We searched for the strain along [010] under uniaxial stress that brought the Fermi velocity of TiMo (Cmmm) to 4.244 ×10⁵ m/s, within 0.009 ×10⁵ m/s, using PBE calculations in Quantum ESPRESSO. Runs were limited to -2.4, -1.6, -0.8 and 0 %, and the answer was sought among these settings only.

The first run, at 0 %, gave 4.426 ×10⁵ m/s. The first result, obtained at the end of the available range, was too high. Only one direction was left to search, and −1.6 % was tried next. It gave 4.311 ×10⁵ m/s.

From the last two runs, a linear estimate placed the target near −2.53 %. We used the closest available setting, −2.4 %, and obtained 4.245 ×10⁵ m/s. This was within the tolerance, and the search ended there.